Which of 10 crystals that contain vanadium has a mean nearest-neighbour distance of 2.190 Å, within 0.020 Å? I calculate the mean nearest-neighbour distance candidate by candidate with TM in VASP. For every candidate I already have the mean atomic mass:

| candidate | structure | mean atomic mass (u) |
|---|---|---|
| Ta3VC4 | Pm-3m | 80 |
| VAlO4 | Cmcm | 24 |
| ScVO4 | Cmcm | 27 |
| VWB2 | Amm2 | 64 |
| Sr2VO4 | I4/mmm | 41 |
| VMoN2 | P-6m2 | 44 |
| Ti7VC4 | R3m | 36 |
| V2In | I4/mmm | 72 |
| Ta2VN3 | R32 | 76 |
| VPb2O4 | I4/mmm | 76 |

In earlier results for crystals that contain vanadium, the ones with a higher mean atomic mass have mostly shown a larger mean nearest-neighbour distance. This guides which candidate I try next. Run 1: Ta2VN3, with a mean nearest-neighbour distance of 2.168 Å. The last value is too low. I continue with Ta3VC4, whose mean atomic mass of 80 u is higher, and get 2.197 Å. This crystal is the one I was looking for, so the search ends here.